Target pressure of Si (bcc): determination of the volume per atom

Target: a pressure of -2.8 GPa for Si (bcc), within 1.0 GPa, set by volume per atom. Runs use LDA in the unnamed code. The choice of setting is restricted to 12.402, 12.966, 13.53, 14.094, 14.657, 15.221 and 15.785 Å³.

First run: 13.53 Å³, with 4.7 GPa. The current value is too high. It is known that a smaller volume means a higher pressure, so the search moves to 14.094 Å³ and obtains 0.0 GPa. A linear estimate from the last two runs puts the target near 14.43 Å³. The closest setting available is 14.657 Å³, which gives -3.5 GPa. The result is within the tolerance, so the search stops here, after three runs.